Which of 9 crystals that contain aluminium has an estimated Vickers hardness of 10.8 GPa, within 0.1 GPa? The estimated Vickers hardness is calculated for one candidate at a time, with PET-OMAD-S in UPET.

The following table gives the volume per atom of the candidates, as obtained in earlier calculations.

```json
[
  {"candidate": "Al4AsP3", "structure": "P-4m2", "volume per atom (Å³)": 21.039},
  {"candidate": "Al3Sb2As", "structure": "P3m1", "volume per atom (Å³)": 26.991},
  {"candidate": "Al6GaBAs8", "structure": "P-42m", "volume per atom (Å³)": 21.581},
  {"candidate": "AlGaIn4As6", "structure": "Cm", "volume per atom (Å³)": 26.315},
  {"candidate": "Al3Ga2BAs6", "structure": "P3m1", "volume per atom (Å³)": 21.304},
  {"candidate": "Al3In3AsP5", "structure": "Cm", "volume per atom (Å³)": 23.158},
  {"candidate": "Al3In2As2P3", "structure": "R3m", "volume per atom (Å³)": 23.346},
  {"candidate": "AlB4Sb2As3", "structure": "Imm2", "volume per atom (Å³)": 16.927},
  {"candidate": "Al8As7P", "structure": "Pm", "volume per atom (Å³)": 22.570}
]
```

In earlier results for crystals that contain aluminium, the volume per atom and the estimated Vickers hardness mostly move in opposite directions: a larger volume per atom goes with a lower estimated Vickers hardness. This is used to select the next candidate.

For Al6GaBAs8, taken first, the result is 6.4 GPa.

Too low. We move to a smaller volume per atom and take AlB4Sb2As3, whose volume per atom is 16.927 Å³. The result is 10.8 GPa.

This agrees with the target of 10.8 GPa within the tolerance, which identifies the crystal sought after two runs.